Which of these 11 films that contain molybdenum has an ionisation energy of 3.48 eV, within 0.20 eV? To find out, we calculate the ionisation energy candidate by candidate, with r2SCAN in the unnamed plane-wave code. Before starting, it helps to recall the mean nearest-neighbour distance of the candidates, known from earlier calculations:

\begin{tabular}{lrrr}
\hline
candidate & crystal structure & film & mean nearest-neighbour distance (Å) \\
\hline
NaMoO2(11-20) & R-3m & 5.6 Å & 2.05 \\
ZnMoO4(110) & P2/c & 10.8 Å & 1.82 \\
SrMoO4(001) & I4\_1/a & 12.2 Å & 1.90 \\
MgMoN2(11-20) & P6\_3/mmc & 4.3 Å & 1.92 \\
Ba3MoO6(010) & C2/m & 6.0 Å & 2.11 \\
MoBiF6(10-10) & R-3 & 4.9 Å & 2.07 \\
BaMoO4(001) & I4\_1/a & 9.5 Å & 1.93 \\
In2MoO6(001) & P4\_2/mnm & 19.3 Å & 1.96 \\
BaMo3Te3(0001) & P6\_3/m & 4.6 Å & 2.74 \\
InMo3Te3(0001) & P6\_3/m & 9.2 Å & 2.76 \\
Cs2TlMoF6(110) & Fm-3m & 6.8 Å & 2.27 \\
\hline
\end{tabular}

For films that contain molybdenum, earlier results suggest a simple trend: the mean nearest-neighbour distance and the ionisation energy tend to move in opposite directions, so a larger mean nearest-neighbour distance mostly means a lower ionisation energy. We let this trend guide the search. Our starting candidate is In2MoO6(001). Its ionisation energy turns out to be 4.88 eV. We are above the target, and a crystal with a larger mean nearest-neighbour distance comes next: Cs2TlMoF6(110), at 2.27 Å. Its result is 3.52 eV. The result lies within the tolerance, which makes this the crystal sought. No further candidates need to be checked.